# The electron affinity of BiSbSe3 (single layer) as a function of strain along a shortest lattice vector under uniaxial stress

For BiSbSe3 (single layer) I wanted the strain along a shortest lattice vector under uniaxial stress at which the electron affinity reaches 5.103 eV, within 0.010 eV. I searched for it with PBE calculations in VASP. The available settings are -2, -1, 0, +1 and +2 %. No runs are possible between or beyond these values.

The search began at 0 %, with a result of 5.056 eV. The result lies below the target, but one run says nothing about the direction, so I added a run at -2 %. That gave 4.960 eV. A linear estimate from the last two runs points to about +1.0 %. I used +1 %, the closest available setting, and it gave 5.110 eV. Since this lies within the tolerance, no further runs were needed. The search took three runs in total.

The runs described above appear in the table below, earliest first.

```
strain (%)  electron affinity (eV)
0                            5.056
-2                           4.960
1                            5.110
```